# A target minimum optical phonon frequency among crystals of space group P3m1

The goal is to find, among 12 crystals of space group P3m1, a crystal with a minimum optical phonon frequency of 34.1 cm⁻¹. A deviation of 2.0 cm⁻¹ is accepted. The minimum optical phonon frequency of each candidate is computed separately with PET-OMat-S in UPET. Earlier calculations provide one bulk modulus per candidate. The table lists these values.

```
candidate	bulk modulus (GPa)
AlIn7Sb5P3	42.65
MgCd2HgS4	52.74
ZnCdSe2	48.53
Ta2ReMoP4	210.48
AlInSbN	64.44
CuPtIr	233.31
Ti3Ta5C4	200.28
TiSnPbC	64.81
ScAl3Ga2N6	171.18
GaIn5P6	59.82
CuAg2Ru	139.27
Hf3Nb3CN5	262.25
```

Within crystals of space group P3m1, the bulk moduli and minimum optical phonon frequencies from earlier results mostly rise together. A higher bulk modulus thus points to a higher minimum optical phonon frequency. This guides which candidate is tried next. Candidate one is CuAg2Ru. Its calculated minimum optical phonon frequency is 51.4 cm⁻¹. Too high, so we move to a lower bulk modulus. The candidate is TiSnPbC, at 64.81 GPa. The calculation yields 34.5 cm⁻¹. This matches the target of 34.1 cm⁻¹ within the tolerance. It is the crystal that was sought.